Crystals that contain gallium screened for a given volume per atom

This search went through 11 crystals that contain gallium to find one with a volume per atom of 23.384 Å³, within 0.700 Å³, with the volume per atom obtained for each candidate in turn from MACE-MPA-0 calculations in MACE. For all candidates, the mean atomic mass was available in advance, as listed in the following table.

```
candidate	structure	mean atomic mass (u)
ScGaInN3	Cm	45
AlGa2As3	I-4m2	65
YGa3O6	R3	39
GaCo3N	Pm-3m	52
AlGaBiSb	R3m	107
AlGaIn4N6	Cm	53
AlGa3AsP3	R3m	50
Ga2In3As5	R3m	86
Ga4InN5	I-4	46
YAl2GaO6	Cm	31
Ga2In5As7	R3m	88
```

The choice of the next candidate followed earlier results for crystals that contain gallium, in which a higher mean atomic mass was mostly accompanied by a larger volume per atom. The first candidate was AlGaIn4N6, whose volume per atom came out at 14.248 Å³. The result was below the target, and we moved to a higher mean atomic mass with Ga2In3As5 (86 u), which gave 27.433 Å³. The result was above the target, and we moved to a lower mean atomic mass with AlGa2As3 (65 u), which gave 23.550 Å³. This was the crystal we had been looking for, and the search ended there.